# Search for the biaxial strain in the (001) plane that gives WMoSi3Ge (P4mm) the wanted mean nearest-neighbour distance

Calculations with PBEsol (GPAW) were used to establish which biaxial strain in the (001) plane brings the mean nearest-neighbour distance of WMoSi3Ge (P4mm) to 2.593 Å, with a tolerance of 0.001 Å. At 0, +0.75, +1.5 and +2.25 %, and at no other setting, runs could be performed.

Starting at 0 %, the calculation yields 2.601 Å. The first run was made at one end of the available range, and its result was too high. Only settings on one side of it therefore remain, and the next run uses +1.5 %, which gives 2.587 Å. A linear estimate from the last two points puts the target near +0.86 %, so the next run is at +0.75 %, the closest available setting. It yields 2.594 Å. That is close enough to 2.593 Å, and the search concludes after three runs.

All runs described above are listed below in the order in which they were made.

| strain (%) | mean nearest-neighbour distance (Å) |
|---|---|
| 0 | 2.601 |
| 1.5 | 2.587 |
| 0.75 | 2.594 |